The aim is the share of Ni replaced by Rh at which YNi5 (P6/mmm) has a mean nearest-neighbour distance of 2.555 Å, to within 0.010 Å. Calculations use rSCAN in VASP. Only the settings 0, 60, 80 and 100 % are available for calculation, and no values in between can be run.

A first run at 0 % yields 2.466 Å.

The first run used the setting at one end of the range, and its result was too low. Only settings on one side remain, so the next run used 80 %, which gave 2.586 Å.

A linear estimate puts the target at roughly 59 %, so the next run is at 60 %, the closest setting. It gives 2.550 Å.

That result is within the tolerance, and the search stops after three runs.